## Adjusting biaxial strain in the (001) plane to set the density of GaIn2As3 (Imm2)

Calculations with SevenNet-l3i5 in SevenNet were used to find the biaxial strain in the (001) plane that brings the density of GaIn2As3 (Imm2) to 5.22 g/cm³ within 0.01 g/cm³. Calculations are available only at -1, 0, +1 and +2 %.

A first run was made at 0 %. It gives 5.25 g/cm³. The result is too high. The side of the next step is fixed by the fact that stretching a crystal usually lowers its density, and the run at +1 % gave 5.20 g/cm³. Between the adjacent settings 0 % and +1 % the result passes the target of 5.22 g/cm³, but at neither setting is it within the tolerance. The best available setting is +1 % (5.20 g/cm³). Interpolating linearly gives approximately +0.6 %.